**Target surface energy: a search among films with (101) faces that contain molybdenum**

Target: a surface energy of 2.57 J/m², within 0.02 J/m², among 10 films with (101) faces that contain molybdenum. Candidates are calculated sequentially with EAM in LAMMPS.

Values of mean nearest-neighbour distance from earlier calculations are available for all candidates:

| candidate | crystal structure | film | mean nearest-neighbour distance (Å) |
|---|---|---|---|
| TiTa4Mo5(101) | P4/mmm | 9.4 Å | 2.7443 |
| Ta5W4Mo(101) | P4/mmm | 12.6 Å | 2.7559 |
| CoMo2(101) | I4/mcm | 9.2 Å | 2.5004 |
| W4Mo3(101) | I4/mmm | 9.3 Å | 2.7114 |
| NiMo(101) | P4/nmm | 10.9 Å | 2.5358 |
| Ta2Mo5(101) | I4/mmm | 9.4 Å | 2.7296 |
| Ta3WMo2(101) | P4/mmm | 12.1 Å | 2.7530 |
| WMo8(101) | I4/mmm | 8.9 Å | 2.6928 |
| NiMo2(101) | I4/mcm | 7.4 Å | 2.4912 |
| TiMo5(101) | P4/mmm | 6.0 Å | 2.7081 |

Among films with (101) faces that contain molybdenum, a larger mean nearest-neighbour distance has mostly gone with a higher surface energy in earlier results. The search uses this to decide which candidate to try. First, Ta2Mo5(101) is calculated, giving 2.54 J/m². The last result is short of the target, so the search moves to TiTa4Mo5(101), which has a larger mean nearest-neighbour distance (2.7443 Å). It returns 2.44 J/m². Unexpectedly, TiTa4Mo5(101) moves the result away from the target, indicating that more than the mean nearest-neighbour distance is at work. Further candidates are therefore calculated. As the value falls short of the target, a crystal with a larger mean nearest-neighbour distance is chosen next. This is Ta5W4Mo(101), at 2.7559 Å, and the result is 2.66 J/m². As the value exceeds the target, a crystal with a smaller mean nearest-neighbour distance is chosen next. This is Ta3WMo2(101), at 2.7530 Å, and the result is 2.57 J/m². The value is close enough to 2.57 J/m², so this is the crystal required.